This section identifies which of 10 crystals of four elements has a band gap of 1.71 eV, within 0.08 eV. The band gap is calculated for one candidate at a time with PBE in GPAW. A relaxation with LDA preceded these calculations and supplied the crystal structures.

The mean atomic mass of each candidate is already known and is listed below.

| candidate | structure | mean atomic mass (u) |
|---|---|---|
| ZrHf2TiS8 | P-42m | 63 |
| SiGeSnPb | Pmm2 | 107 |
| Zn5CdSe3S3 | Cm | 64 |
| Li2NbBiO6 | R3 | 41 |
| Ni2PdRuGe4 | Pm | 77 |
| Zr2HfTiO8 | P1 | 45 |
| TaNb2VN4 | Pmm2 | 59 |
| ZrHf2TiSe8 | P-42m | 94 |
| BaSrTi2O6 | P4/mmm | 42 |
| LuCoTeSe | P3m1 | 110 |

For crystals of four elements, previous results show a smaller band gap in most cases where the mean atomic mass is higher. This relation directs the search. The first candidate is TaNb2VN4, with a band gap of 0.00 eV. Since the result is too low, Li2NbBiO6 is chosen next for its lower mean atomic mass (41 u). Its calculation yields 1.71 eV. The result matches the target of 1.71 eV within the tolerance, so this is the crystal that was looked for.